### Crystals that contain germanium with a desired minimum direct gap

HSE06 calculations in the unnamed plane-wave code, one candidate at a time, are used to find which of 15 crystals that contain germanium reaches a minimum direct gap of 0.84 eV within 0.20 eV.

Earlier calculations give the formation energy of each candidate:

```
candidate,formation energy (eV/atom)
Ti2SiGeO8 (I-4m2),-2.591
Al4GeSb2Se (I-42m),-0.332
HfGeO4 (I4_1/a),-2.683
Ga4GeSb2Se (I-42m),-0.275
Ag2HgGeSe2S2 (Fmm2),-0.300
CsGeBr3 (Pnma),-1.195
MgAg2GeTe4 (I-42m),-0.368
Sc2Ge2O7 (C2/m),-2.673
In4GeSb2Se (I-42m),-0.244
Be2GeSnAs4 (I-4),-0.251
CdGeP2 (I-42d),-0.165
Cu2GeSe2S (Cmc2_1),-0.364
ZnAg2GeSe2S2 (Fmm2),-0.435
GePb3O4 (I4mm),-1.039
BeGeN2 (I-42d),-0.680
```

For crystals that contain germanium, earlier results link a higher formation energy mostly to a smaller minimum direct gap. This guides the selection. The calculation begins with Ga4GeSb2Se and yields 0.63 eV. Too low. A lower formation energy is needed, so MgAg2GeTe4 (formation energy -0.368 eV/atom) is calculated, giving 0.82 eV. The target is reached by MgAg2GeTe4, at 0.82 eV.